Question: at which share of Se replaced by S does the maximum zone-centre vibration frequency of KLiSe (P4/nmm) reach 371.70 cm⁻¹, within 2.00 cm⁻¹? Calculations with PBEsol in VASP are used to answer it. Only the following settings can be checked: 0, 25, 50, 75 and 100 %.

A first calculation at 50 % returns 393.93 cm⁻¹. Too high. With only one point the direction is unclear, so 75 % was tried next, giving 407.72 cm⁻¹. On a linear estimate the target lies at about 10 %. Running at the nearest available setting, 0 %, yields 372.37 cm⁻¹. That is within tolerance of the target, so the search stops here.